The task is to find the pressure at which the density of RhRu (C2) reaches 13.149 g/cm³, within 0.030 g/cm³, using AM05 calculations in VASP 6.6.1. Runs are possible at 0, 4, 8, 12 and 16 GPa only, so the answer has to be one of these settings.

The search begins at 0 GPa, with a result of 12.795 g/cm³. So far the result is too low, and because pressure raises the density, the search moves to 4 GPa. There the calculation gives 12.947 g/cm³. The last two runs, joined by a straight line, point to about 9.3 GPa. The run is made at 8 GPa, the nearest available setting, with a result of 13.092 g/cm³. Moving in the right direction but falling short, the search continues at 12 GPa, which gives 13.231 g/cm³. Between 8 GPa and 12 GPa, two neighbouring settings, the result passes through 13.149 g/cm³, but neither one lies within the tolerance. The nearest result is 13.092 g/cm³ for 8 GPa. A straight line between them would reach the target at roughly 9.6 GPa.